### Setting the lattice parameter a of AlP (zinc blende) through the share of P replaced by As

Which share of P replaced by As brings the lattice parameter a of AlP (zinc blende) to 5.6053 Å within 0.0100 Å? MACE-MPA-0+D3(BJ) runs in MACE 0.3.16 decide it. Choice of setting is restricted to 0, 25, 50, 75 and 100 %.

At 100 % the result is 5.6681 Å. With the first run at an end of the range and its value too high, only one direction is left. Running 50 % gives 5.5497 Å. A straight line through the last two runs reaches the target near 73 %. The nearest available setting is 75 %, which gives 5.6084 Å. The target of 5.6053 Å is met within tolerance, so the search stops here.